Finding the share of Cl replaced by Br at which Cs2TeCl6 (Fm-3m) reaches a given mean nearest-neighbour distance

At which share of Cl replaced by Br does Cs2TeCl6 (Fm-3m) have a mean nearest-neighbour distance of 2.8271 Å, within 0.0080 Å? The calculations below, done with PBEsol in VASP, answer this. Runs are possible only at 0, 16.7, 50, 83.3 and 100 %.

The first setting is 100 %. The result is 2.9603 Å. With the first run at the limit of the range giving a value that was too high, every remaining setting lies on one side of it. Next in line was 50 %, which gave 2.8694 Å. From a straight line through the last two points, the target falls at about 27 %. At 16.7 %, the nearest setting, the result is 2.8219 Å. So the setting is 16.7 %: it gives 2.8219 Å, close enough to 2.8271 Å.